At which strain along [1-100] under uniaxial stress does the Fermi velocity of TiTe2 (CdI2 type) come to 4.499 ×10⁵ m/s, within 0.010 ×10⁵ m/s? I used revPBE calculations in Elk to find out. For the structures I relied on a prior relaxation with PBE+D3(BJ). I can only run the calculation at the following settings: -1.2, 0, +1.2 and +2.4 %.

I started at 0 %, which gives 4.594 ×10⁵ m/s. Too high, but from one run alone I could not tell which way to move. A second run at -1.2 % gives 4.670 ×10⁵ m/s. The linear estimate from the last two runs is about +1.5 %. I used +1.2 %, the nearest setting available, and it gives 4.498 ×10⁵ m/s. This is within the tolerance, so I ended the search here.

For reference, I give every run in the table below, in the order of calculation.

| strain (%) | mean Fermi velocity (×10⁵ m/s) |
|---|---|
| 0 | 4.594 |
| -1.2 | 4.670 |
| 1.2 | 4.498 |